Here we look for a crystal with an electron affinity of 3.837 eV, within 0.030 eV, among 13 films with (11-20) faces. One candidate at a time is calculated with PBE using VASP 6.6.1. The table below collects the band gap for all candidates, known from earlier calculations.

```
candidate            crystal structure    film  band gap (eV)
Al2CS(11-20)                       R3m  13.8 Å          0.865
Ga5AsP4(11-20)                     R3m   7.9 Å          1.241
Al2In3As2P3(11-20)                 R3m   8.3 Å          1.350
AlGa4Sb5(11-20)                    R3m   8.8 Å          0.610
ZnCdHgSe3(11-20)                  P3m1   6.4 Å          1.229
MgCd4Se5(11-20)                    R3m   8.7 Å          1.545
MgCdSe2(11-20)                    P3m1   6.5 Å          2.163
AlGa2InAs4(11-20)                  R3m   4.1 Å          1.688
ZnCd2SeS2(11-20)                  P3m1   4.1 Å          2.187
Al2In3SbAs4(11-20)                 R3m   6.5 Å          0.435
AlGaSbP(11-20)                     R3m   4.1 Å          1.665
AlGaInP3(11-20)                   P3m1   8.0 Å          1.423
Zn2Hg2TeSe2S(11-20)                R3m   8.6 Å          1.050
```

What do earlier results for films with (11-20) faces tell us? Mostly, a larger band gap goes together with a smaller electron affinity, and we will let this guide the choice.

Starting with ZnCd2SeS2(11-20), the calculation yields 3.796 eV. Because the result is too low, we choose MgCdSe2(11-20), whose band gap of 2.163 eV is smaller. Its result is 3.818 eV. Here we have found the crystal we wanted, after two runs.